# The biaxial strain in the (001) plane at which BaTiO3 (P4mm) reaches a desired minimum direct gap

To find where the minimum direct gap of BaTiO3 (P4mm) comes to 2.232 eV, within 0.010 eV, we vary the biaxial strain in the (001) plane and calculate each setting with PBEsol in VASP. Each candidate setting must come from this list: -1, -0.5, 0, +0.5 and +1 %.

The first run, at 0 %, gives 2.197 eV. That is too low, and one run does not show which way to go, so we try -1 %. It gives 2.311 eV. Fitting a straight line to the last two runs, we expect the target at about -0.31 %. The run at -0.5 %, the nearest setting, returns 2.253 eV. Neither -0.5 % nor 0 % hits the target within the tolerance, although these neighbouring settings bracket 2.232 eV. The closest result belongs to -0.5 %, at 2.253 eV. Drawing a straight line between the two gives an estimate of about -0.31 % for where the target lies.